# Searching crystals of two elements for a target density

Among 13 crystals of two elements, one with a density of 6.10 g/cm³, within 0.20 g/cm³, is sought. Candidates are calculated one at a time with PBE+D4 in VASP 6.6.1.

The table gives the mean atomic mass, already known, for every candidate.

| candidate | mean atomic mass (u) |
|---|---|
| BiTe (R-3m) | 168.3 |
| MoS2 (R3m) | 53.4 |
| Mg3Sb2 (P-3m1) | 63.3 |
| GaN (zinc blende) | 41.9 |
| SnO2 (fluorite) | 50.2 |
| YSb (rock salt) | 105.3 |
| BN (P6_3/mmc) | 12.4 |
| AgO (CsCl type) | 61.9 |
| AlC3 (Cu3Au type) | 15.8 |
| NiSi2 (fluorite) | 38.3 |
| SnS2 (CdI2 type) | 60.9 |
| GaP (zinc blende) | 50.3 |
| AlN (wurtzite) | 20.5 |

Earlier results for crystals of two elements show that those with a higher mean atomic mass mostly have a higher density, and this guides the choice. The first calculation, for GaP, gives 4.17 g/cm³. The result is too low. Next is YSb, whose mean atomic mass is higher at 105.3 u, and it gives 6.07 g/cm³. YSb meets the target with 6.07 g/cm³, after two runs.